The biaxial strain in the (0001) plane is sought at which TiMnO3 (R-3) has a minimum direct gap of 1.08 eV, within 0.02 eV, using calculations with PBE in CP2K 2026.2. Structural relaxation had been carried out separately, with PBEsol. Calculations are available only at -4.5, -3, -1.5 and 0 %.

At 0 %, the first run yields 1.38 eV. The value from the first run, made at an extreme setting, exceeds the target. With the search thus confined to one side, -3 % follows and gives 1.19 eV.

Drawn through the last two runs, a straight line meets the target at about -4.7 %. The next run is at -4.5 %, the nearest setting, and gives 1.07 eV. With this value inside the tolerance, no further runs are needed.